## Finding the biaxial strain in the (010) plane that gives AlAuSb4O12 (P2/m) a chosen volume per atom

Calculations with PET-MAD-S 1.6 in UPET 0.3.1 are used to find the biaxial strain in the (010) plane at which the volume per atom of AlAuSb4O12 (P2/m) comes to 11.85 Å³, within 0.02 Å³. Only the settings -1.6, -0.8, 0, +0.8 and +1.6 % are available for runs.

The result of the first run, at 0 %, is 12.07 Å³. It is known that stretching a crystal usually gives it more volume. As the value obtained so far is too high, the search moves to -1.6 %, and the result there is 11.85 Å³. The target, 11.85 Å³, is reached within the tolerance, so the search ends.